Using PBE in VASP, we calculate the electron affinity of 9 films with (111) faces that contain chlorine one by one until one comes within 0.1 eV of 5.5 eV.

We start from the band gap of the candidates, which earlier calculations have already provided.

| candidate | crystal structure | film | band gap (eV) |
|---|---|---|---|
| Rb2TiCl6(111) | Fm-3m | 11.8 Å | 2.24 |
| K2PtCl6(111) | Fm-3m | 17.3 Å | 1.89 |
| Si3Cl(111) | – | 10 Å, H-capped, Cl at the surface | 0.96 |
| Cs2PbCl6(111) | Fm-3m | 12.5 Å | 1.54 |
| Rb2TeCl6(111) | Fm-3m | 6.1 Å | 2.77 |
| Cs2TeCl6(111) | Fm-3m | 18.7 Å | 2.81 |
| K2PdCl6(111) | Fm-3m | 11.5 Å | 1.31 |
| Tl2SnCl6(111) | Fm-3m | 5.9 Å | 2.79 |
| Ca2ClF3(111) | – | 13 Å, Cl at the surface | 5.52 |

Earlier results for films with (111) faces that contain chlorine show that those with a larger band gap mostly have a smaller electron affinity. We use that to pick the next candidate. Starting with Tl2SnCl6(111), we get 4.6 eV. Since that falls short, we go for a smaller band gap. Cs2PbCl6(111), with a band gap of 1.54 eV, gives 5.4 eV. The result falls inside the tolerance, so this crystal is the one we were after.